Screening crystals of space group Immm that contain nitrogen by band gap

Among 8 crystals of space group Immm that contain nitrogen, one with a band gap of 0.41 eV within 0.03 eV is the goal. We compute the band gap candidate by candidate with PBEsol in SIESTA 5.4.2. The crystal structures rest on a relaxation with PBE, carried out before the present calculations.

The following table gives the known mean atomic mass of all candidates.

```
candidate  mean atomic mass (u)
ZrTi2N3                    38.2
YIn2N3                     60.1
Sc2AlN3                    26.5
YGa2N3                     45.1
Zr2MoN3                    53.4
Sc2GaN3                    33.6
Hf2MoN3                    82.5
YAl2N3                     30.8
```

The choice follows a trend from earlier results for crystals of space group Immm that contain nitrogen: those with a higher mean atomic mass mostly have a smaller band gap.

1. A calculation for ZrTi2N3, the first candidate, yields 0.00 eV.
2. That is too low, so the next candidate has a lower mean atomic mass: Sc2AlN3, at 26.5 u. It gives 0.40 eV.

With this result, the search has found the crystal it looks for.